**Adjusting biaxial strain in the (0001) plane to reach a set density for ZnO (wurtzite)**

At which biaxial strain in the (0001) plane does the density of ZnO (wurtzite) come to 5.38 g/cm³, within 0.01 g/cm³? This is determined by calculations with PBE in SIESTA 5.4.2. Only 0, +1.2, +2.4 and +3.6 % are available as settings for the runs.

The first run, at 0 %, gives 5.54 g/cm³. The result so far is too high, and stretching a crystal usually lowers its density. On that basis the search continues with +2.4 %, which returns 5.40 g/cm³. Not far enough yet. At +3.6 %, further along, the value is 5.38 g/cm³. This is within tolerance of the target, and the search ends.